We are looking for a crystal with a minimum direct gap of 0.799 eV, within 0.030 eV, among 12 crystals that contain gallium. The minimum direct gap of each candidate is calculated with PBE+D3 in GPAW 26.7.0, one by one. These calculations start from structures that had already been relaxed with another method, PBE+D3(BJ).

The mean atomic mass of every candidate is already known:

```
candidate    structure  mean atomic mass (u)
Ga3InTeSe3        P3m1                 86.06
GaSe            P6_3mc                 74.35
GaInSe2         Pmn2_1                 85.62
Ga4Se3S           P3m1                 68.48
GaInS2             R3m                 62.17
Ga4TeSe2S         P3m1                 74.56
Ga3InSe4            Cm                 79.98
GaSe               R3m                 74.35
Ga3InTe4          P3m1                104.30
Ga2In2TeSe3       P3m1                 91.70
Ga6Se5S             Cm                 70.44
Ga4Te2SeS         P3m1                 80.64
```

Past results for crystals that contain gallium point the way, since a higher mean atomic mass in these crystals has mostly come with a smaller minimum direct gap. First up is Ga4Te2SeS, and its minimum direct gap is 0.506 eV. The result is below the target, so we turn to a crystal with a lower mean atomic mass, namely Ga6Se5S (70.44 u), which gives 0.875 eV. The value lies above the target. A crystal with a higher mean atomic mass should help, so GaSe (P6_3mc) (74.35 u) is next, giving 0.795 eV. This is the crystal we were looking for.